**Search for the thickness of a film with (111) faces at which LiAl3 (Cu3Au type) reaches a target mean nearest-neighbour distance**

Runs with PBEsol in GPAW 26.7.0 determine at which thickness of a film with (111) faces the mean nearest-neighbour distance of LiAl3 (Cu3Au type) comes to 2.8098 Å, within 0.0005 Å. Calculations can be run at 4.6, 6.9, 9.3 and 11.6 Å only.

At 11.6 Å the result is 2.8049 Å.

Run one, at the limit of the range, gave too low a value, which leaves the settings on one side. Of these, 9.3 Å is next and yields 2.8079 Å.

The last step went the right way but not far enough. At 6.9 Å the result is 2.8097 Å.

This is within the tolerance. The search is complete after three runs.